We require a crystal, from 11 crystals of space group P3m1, whose mean nearest-neighbour distance is 2.7925 Å (tolerance 0.0300 Å). Each candidate is calculated in turn with SIESTA 5.4.2 at the LDA level.

The mean atomic mass of each candidate is already known and is listed below.

| candidate | mean atomic mass (u) |
|---|---|
| Li3Ag3H5Br | 35.8 |
| Al2GaAs3 | 58.1 |
| GaBPN | 31.4 |
| Be2Cd4Te3Se3 | 90.6 |
| TaW3SeS7 | 86.3 |
| TiReSeS3 | 68.2 |
| Ta2SeS3 | 89.5 |
| Si7C | 26.1 |
| Ga4In4Se5S3 | 76.8 |
| Cu2Ag5Sn5 | 105.0 |
| CaMg2BiAs | 74.5 |

Earlier results for crystals of space group P3m1 show that those with a higher mean atomic mass mostly have a larger mean nearest-neighbour distance. This guides the choice of candidates.

The first candidate is Be2Cd4Te3Se3, with a mean nearest-neighbour distance of 2.4789 Å.

Next comes Cu2Ag5Sn5, chosen for its higher mean atomic mass of 105.0 u because the last result was too low, and it yields 2.8145 Å.

That identifies the crystal sought. The search is complete after two runs.